For InGaZnO4 (R3m), the pressure is sought at which the minimum direct gap equals 3.60 eV to within 0.02 eV. The calculations employ evGW0@PBEsol and were run in VASP. The geometries were not relaxed in the present calculations. They had been relaxed earlier with r2SCAN. Calculations can be carried out only at the following settings: 0, 2.5, 5 and 10 GPa.

The initial run was made at 2.5 GPa and produced 3.35 eV. This value is too low, and a single run does not show in which direction to proceed. A second run was therefore made at 10 GPa, giving 3.61 eV.

The tolerance is met, and the search is accordingly closed. Between the runs, an interpolation places the exact value of 3.60 eV at about 9.71 GPa.